So here's the problem: for ScMn2CuS4 (P4/mmm), what pressure gives a volume per atom of 14.8 Å³, to within 0.1 Å³? We'll work it out with PBE calculations in VASP. We can only run the calculation at a fixed set of settings, namely 0, 2, 4 and 8 GPa.

So first we try 0 GPa. That gives 16.1 Å³.

The value so far is too high. We know that pressure lowers the volume per atom, so the next setting should lie on the side that corrects this. That points to 2 GPa, which gives 15.7 Å³.

If we draw a straight line through the last two runs, it reaches the target at about 6.5 GPa. The nearest setting we can use is 8 GPa, and that gives 14.8 Å³.

Since this is within the tolerance of the target value, there is no need for another run.